Target: a mean nearest-neighbour distance of 2.139 Å, tolerance 0.040 Å, among 10 crystals that contain lead. The calculations use r2SCAN in VASP and treat one candidate at a time.

The mean atomic mass of each candidate, known beforehand, appears below.

```
candidate          structure  mean atomic mass (u)
CdPbSe2                 R-3m                 119.4
Zn2Pb2Se3S                Pm                 101.8
CaMg2Pb               P4/mmm                  74.0
SnPb2TeSe2            I4/mmm                 136.4
MoPbO3      cubic perovskite                  70.2
Ba2TiPbO6               Pmm2                  62.6
Pb4Se3S               P4/mmm                 137.2
Cs3CdPb2F9             P-3m1                  73.1
LuPb2AsSe6            P4/mmm                 113.8
Nb6PbS16                Amm2                  55.5
```

Earlier results on crystals that contain lead guide the selection. Where the mean atomic mass is higher, the mean nearest-neighbour distance is mostly larger as well.

For LuPb2AsSe6, the first candidate, the calculation gives 2.729 Å. The value is too high. Next comes Ba2TiPbO6, with a lower mean atomic mass of 62.6 u, and it gives 2.152 Å. The value falls within the tolerance, which makes this the crystal the search looks for.